At which pressure does the Fermi velocity of Nb (bcc) reach 5.58 ×10⁵ m/s, within 0.02 ×10⁵ m/s? Calculations with PBE in VASP 6.6.1 answer this. Calculations are available only at 0, 3, 6 and 12 GPa.

A first run at 3 GPa yields 5.52 ×10⁵ m/s.
Too low. One run gives no direction, so a second is made at 12 GPa: 5.76 ×10⁵ m/s.
A linear estimate from the last two runs puts the target near 5.3 GPa. The closest setting available is 6 GPa, which gives 5.61 ×10⁵ m/s.
Between the neighbouring settings 3 GPa and 6 GPa, the results pass the target 5.58 ×10⁵ m/s without either coming within the tolerance. Setting 6 GPa comes closest, with 5.61 ×10⁵ m/s. By linear interpolation the target would be reached at about 5.0 GPa.